Strain along [010] under uniaxial stress as a handle on the transverse strain of ScNbPb2O6 (Pmm2)

At which strain along [010] under uniaxial stress does the transverse strain of ScNbPb2O6 (Pmm2) come to −0.31 %, within 0.07 %? Calculations with r2SCAN in VASP answer this. You may choose from -1.6, -0.8, +0.8 and +1.6 %, and no other settings are possible.

Starting at −0.8 %, the result is 0.35 %. So far the result is too high, and it is known that a crystal that is stretched in one direction usually shrinks across it. The search therefore continues with +0.8 % and obtains −0.29 %. The target of −0.31 % is now met within the tolerance, and the search is complete.